The aim is to find the biaxial strain in the (001) plane that brings the volume per atom of SiGe5Sn4 (Imm2) to 26.730 Å³, to within 0.070 Å³. Each run is a calculation with LDA in CP2K 2026.2. Calculations are available only at -1.5, 0, +1.5 and +3 %.

The search begins at +1.5 %, which gives 26.303 Å³. The value found up to this point is too low. Stretching a crystal usually gives it more volume, so the search moves to +3 %, where the result is 26.733 Å³. That is close enough to the target of 26.730 Å³, and the search stops here. To hit exactly 26.730 Å³, interpolation between the runs suggests a setting of about +2.99 %.